Worked example: finding the biaxial strain in the (10-10) plane at which Si3N4 (P6_3/m) reaches a chosen volume per atom

The task: find the biaxial strain in the (10-10) plane at which Si3N4 (P6_3/m) has a volume per atom of 10.138 Å³, give or take 0.020 Å³. Each trial is a PBEsol calculation run in the unnamed plane-wave code. Keep in mind that results can be obtained for -2.4, -1.6, -0.8 and 0 % only, so those are the settings we can check.

Run one is at 0 % and yields 10.467 Å³. The current value is too high, and stretching a crystal usually gives it more volume. Both together point to -1.6 % as the next setting. Running it gives 10.255 Å³. Using a linear estimate through the last two points gives about -2.48 %. The nearest setting is -2.4 %, and there the value is 10.148 Å³. We are within the tolerance now, and the search stops.